The question is at which strain along [010] under uniaxial stress the density of Ga3InAs3P (Pmm2) reaches 4.97 g/cm³, within 0.01 g/cm³. We answer it with PBE calculations in Quantum ESPRESSO. The set of possible runs is limited to -3, -1.5, 0, +1.5 and +3 %.

We start at -3 % and get 5.02 g/cm³. The value so far is too high. We know that stretching a crystal usually lowers its density, so the next setting should lie on the side that corrects this. That points to 0 %, which gives 4.94 g/cm³. If we draw a straight line through the last two runs, it reaches the target at about -1.1 %. The nearest setting we can use is -1.5 %, and that gives 4.98 g/cm³. That meets the target of 4.97 g/cm³ within the tolerance. The search took three runs in total.